Calculations with PBE, run in Quantum ESPRESSO, were set up to find the thickness of a film with (11-20) faces at which the ionisation energy of AlGa2InAs4 (R3m) reached 5.303 eV, give or take 0.020 eV. Only a fixed set of settings was available for the simulations: 4.1, 6.2, 8.3 and 10.3 Å.

The initial run was made at 10.3 Å and gave 4.983 eV. The first run had used the setting at one end of the range, and its value came out too low. That left only settings on one side, so the next run used 6.2 Å, which gave 5.073 eV. The change was in the right direction but too small, so 4.1 Å was tried next and gave 5.297 eV. This matched 5.303 eV closely enough, and the search was complete.